For TaGe2Sb (R3m), the Fermi velocity is to be brought to 3.499 ×10⁵ m/s, within 0.010 ×10⁵ m/s, by choice of biaxial strain in the (0001) plane. Each run is a calculation with r2SCAN in GPAW. Admissible settings: 0, +1, +2 and +3 %. No intermediate values can be computed.

The first run, at 0 %, gives 3.633 ×10⁵ m/s.

The first run, made at the end of the available range, gave too high a value. This leaves the settings on one side only. Of these, +2 % is next, and it yields 3.505 ×10⁵ m/s. The tolerance is met, so no further run is needed.